Which pressure gives Ge6Te3Se2S (C2/m) a lattice parameter a of 21.08 Å, within 0.01 Å? Each run is an r2SCAN calculation in VASP. Runs are limited to 0, 0.5, 1 and 1.5 GPa.

At 0 GPa the calculation gives 21.14 Å. So far the result is too high. Because pressure usually shortens the lattice parameters, the search moves to 1 GPa. The result there is 21.01 Å. A straight line through the last two runs reaches the target at about 0.46 GPa. Nearest available setting: 0.5 GPa, giving 21.08 Å. This meets the target within the tolerance, and no further runs are needed.